Screening crystals of four elements by minimum direct gap

Question: which of 8 crystals of four elements has a minimum direct gap of 2.65 eV, within 0.07 eV? The minimum direct gap is calculated one candidate at a time with WC in GPAW. The crystal structures had been relaxed with PBEsol before these calculations.

Already available for all candidates is the mean atomic mass:

\begin{tabular}{lrr}
\hline
candidate & structure & mean atomic mass (u) \\
\hline
ScAl2GaN4 & Pm & 28 \\
Ba2ZrSnO6 & P4/mmm & 58 \\
SiGeSn2O8 & Cmmm & 39 \\
BeCd2Te2Se & I-4m2 & 95 \\
BaTi2PbO6 & Fm-3m & 54 \\
Li2TiWO6 & P4/m & 34 \\
MgCdHgSe3 & P3m1 & 96 \\
Mg4ZrSnO8 & F-43m & 31 \\
\hline
\end{tabular}

The choice of candidates follows a trend seen earlier for crystals of four elements. Those with a higher mean atomic mass mostly have a smaller minimum direct gap.

First candidate: MgCdHgSe3, minimum direct gap 0.24 eV.

The result is too low. Moving to a lower mean atomic mass, Mg4ZrSnO8 at 31 u gives 2.59 eV.

The result is close enough to 2.65 eV, and the search ends with this crystal.